Which of 12 point defects in crystals that contain arsenic has a change in volume per atom of −4.115 %, within 0.070 %, is determined with r2SCAN in the unnamed plane-wave code, the change in volume per atom being calculated for one candidate at a time.

The distance to the site's neighbours of each candidate is known from earlier calculations and is listed below.

| candidate | crystal structure | defect | mean distance to neighbours (Å) |
|---|---|---|---|
| AlGa2AsP2 | P3m1 | Si-doped, cell of 24 atoms | 2.4049 |
| Zn2SiGeAs4 | I-4 | Al-doped, cell of 32 atoms | 2.4365 |
| AlInAsP | Pmm2 | Se-doped, cell of 32 atoms | 2.6489 |
| AlInBiAs | R3m | Si-doped, cell of 28 atoms | 2.5461 |
| GaInSbAs | Pmm2 | Pb-doped, cell of 32 atoms | 2.8723 |
| Al2AsP | Pm | Bi-doped, cell of 48 atoms | 2.6306 |
| In6SbAs2P3 | P31m | 5.56% Pb | 2.7687 |
| Cd2Si2As3P | C2 | Ge-doped, cell of 32 atoms | 2.5040 |
| Zn2Sn2Sb3As | C2 | Se-doped, cell of 32 atoms | 2.6973 |
| In2CuAsSe2 | I-4m2 | Sb-doped, cell of 30 atoms | 2.6553 |
| AlGa7As8 | Pm | N-doped, cell of 32 atoms | 2.0465 |
| Ga2In5As5P2 | R3m | Cd-doped, cell of 56 atoms | 2.5706 |

Earlier results for point defects in crystals that contain arsenic show that a larger distance to the site's neighbours mostly goes with a larger change in volume per atom. This is used to guide the choice. A change in volume per atom of 1.390 % is obtained for the first candidate, In6SbAs2P3 with 5.56% Pb. Since the target has been exceeded, N-doped AlGa7As8 is chosen for its smaller distance to the site's neighbours of 2.0465 Å, and it gives −4.084 %. With this result, the search is concluded. This crystal meets the target.